The question is at what share of Se replaced by S the lattice parameter b of BiSb3Te2Se4 (single layer) reaches 7.2666 Å, to within 0.0080 Å. It is answered by calculations with PET-OMat-S in UPET 0.3.1. We can run at 0, 25, 50, 75 and 100 % and at no other settings.

A first calculation at 75 % comes out at 7.2378 Å. That is too low, and one run does not show which way to go, so a second run is made at 50 %. It gives 7.2416 Å.

The value moved towards the target without reaching it, so we go further, to 25 %, and get 7.2835 Å. Search ends without a match. The target of 7.2666 Å falls between the results for 25 % and 50 %, adjacent settings, and both miss by more than the tolerance. Best available: 25 %, giving 7.2835 Å. Linear interpolation puts the target at roughly 35 %.